Target for NiPtSi2 (Pmc2_1): a mean nearest-neighbour distance of 2.3125 Å, within 0.0004 Å. I vary the shear strain between [100] and [010] and calculate each setting with PBEsol in VASP. Runs are possible at 0, +1.5, +3 and +4.5 % only, so I have to work with those points.

Run 1, at 0 %, gives 2.3180 Å. My first run was at one end of the range of settings, and its value came out too high. That leaves only settings on one side, so I ran +1.5 % next. It gives 2.3153 Å. Drawing a straight line through the last two results, I expect the target near +3.1 %. I run the closest setting, +3 %, and get 2.3123 Å. That is inside the tolerance, and I need no further runs.